The task is to find the biaxial strain in the (010) plane at which ZrMo3S8 (Imm2) has a density of 4.62 g/cm³, to within 0.01 g/cm³. Each run uses rev-vdW-DF2 in VASP 6.6.1. Runs can only be done at -2, -1, 0, +1 and +2 %. Nothing in between is available.

At 0 %, the first calculation yields 4.70 g/cm³.
We know that stretching a crystal usually lowers its density. With the value so far too high, the next setting to try is +1 %. It gives 4.63 g/cm³.
That is close enough to the target of 4.62 g/cm³, so the search stops here after two runs.